Which of the 11 crystals that contain selenium has a minimum direct gap within 0.05 eV of 0.91 eV? I calculated the candidates in turn with PBE0@PBE, using GPAW. The geometries used here come from an earlier relaxation with PBE+D3(BJ).

The mean atomic mass is already known for all candidates:

| candidate | mean atomic mass (u) |
|---|---|
| Sn3SeS5 (P3m1) | 66 |
| Al2SeS (P-3m1) | 41 |
| Ga5In3Se8 (Cm) | 83 |
| Bi3SbTe5Se (Cm) | 147 |
| Bi2TeSe2 (R-3m) | 141 |
| Mo2TeSe2S (P3m1) | 85 |
| ZrHf3Se2S6 (Cm) | 81 |
| Mo2SeS3 (Pm) | 61 |
| Sn2SeS3 (P-3m1) | 69 |
| W4Se7S (Cm) | 110 |
| InBiSe3 (P2_1/m) | 112 |

For crystals that contain selenium, previous results indicate that the mean atomic mass and the minimum direct gap tend to move in opposite directions: where the mean atomic mass is higher, the minimum direct gap is mostly smaller. This informs the order of candidates.

For the first candidate, Ga5In3Se8, the minimum direct gap comes out as 1.76 eV. Since the result is above the target, I chose a crystal with a higher mean atomic mass, namely InBiSe3 (112 u), which gave 1.41 eV. The value is too high. Moving to a higher mean atomic mass, the next candidate was Bi2TeSe2, with 141 u, and it gave 1.48 eV. The rule of thumb failed for Bi2TeSe2, whose result lies further from the target. Clearly the mean atomic mass is not the only influence. Since the result is above the target, I chose a crystal with a higher mean atomic mass, namely Bi3SbTe5Se (147 u), which gave 0.88 eV. This crystal is therefore the one that was sought.